This search seeks the strain along [110] under uniaxial stress at which the volume per atom of MgAlHC (P4/mmm) equals 9.740 Å³ within 0.005 Å³, computed with r2SCAN in VASP 6.6.1. The accessible settings are restricted to -1.5, -0.75, 0, +0.75 and +1.5 %.

Starting at 0 % gives 9.792 Å³. The value is too high. Since stretching a crystal usually gives it more volume, the next setting is -0.75 %, which gives 9.765 Å³. A linear estimate from the last two runs points to about -1.44 %. We run the nearest setting, -1.5 %, and obtain 9.740 Å³. The result lies within tolerance, so the search stops after three runs.